Which pressure brings the density of LiSbS2 (Pmmm) to 4.2 g/cm³, within 0.1 g/cm³? LDA calculations in SIESTA give the answer. We can run at 0, 2, 4 and 8 GPa only.

At 0 GPa, the first run gives 3.7 g/cm³. The current result is too low. This points to 2 GPa, because pressure raises the density, and the run at 2 GPa gives 3.8 g/cm³.

Drawing a straight line through the last two results puts the target near 10.0 GPa. The closest available setting is 8 GPa, which gives 4.2 g/cm³. This meets the target of 4.2 g/cm³ within tolerance, and no further runs are needed.